Determination of the strain along [001] under uniaxial stress at which Sc4AlN5 (I4/m) attains a specified volume per atom

This entry determines, by calculations with PET-MAD-S 1.6 in UPET, the strain along [001] under uniaxial stress that brings the volume per atom of Sc4AlN5 (I4/m) to 10.83 Å³ within 0.01 Å³. The available runs are limited to the settings -0.75, 0, +0.75 and +1.5 %.

Starting at 0 %, one obtains 10.73 Å³. Given that stretching a crystal usually gives it more volume, a value that is too low points towards +1.5 %. The run at that setting gives 10.83 Å³. The result meets the target within the tolerance, and the search stops here, after two runs.